Out of 16 crystals of four elements, we want the one with an effective hole mass of 0.52 mₑ, within 0.10 mₑ. Candidates are calculated in turn with LDA, using VASP. We used structures already relaxed with r2SCAN and did not relax them again.

Earlier calculations provide the band gap for every candidate, listed in the following table.

| candidate | structure | band gap (eV) |
|---|---|---|
| GaIn3Cd2S8 | C2 | 0.8 |
| Zn4Te2SeS | P3m1 | 0.3 |
| KScZr2O6 | Amm2 | 3.3 |
| SrTiAl2O6 | R32 | 1.9 |
| LuYIn2O6 | Imm2 | 2.0 |
| MgInAsSe | R3m | 0.4 |
| MgCdSi2P4 | I-4 | 1.4 |
| Cs2BiSbO4 | C2 | 2.2 |
| YGaIn2N4 | Pm | 0.6 |
| HfSi2PbO8 | Imm2 | 1.4 |
| TiSiGe2O8 | Pmmn | 1.5 |
| Ca2SiGeO6 | Fm-3m | 2.1 |
| AlGaIn4N6 | Cm | 0.6 |
| Ba2CdGe2O7 | P-42_1m | 2.8 |
| SiGeSn4O8 | P3m1 | 1.3 |
| Cu2B2SeS3 | C2 | 1.5 |

In earlier results for crystals of four elements, the effective hole mass was mostly larger where the band gap was larger. This tells us which candidate to try next.

First up is SiGeSn4O8, which gives 0.92 mₑ.

Above the target, so a smaller band gap is next: GaIn3Cd2S8 with 0.8 eV. Result: 0.45 mₑ.

That is close enough to 0.52 mₑ. This crystal is the answer, and the search took two runs.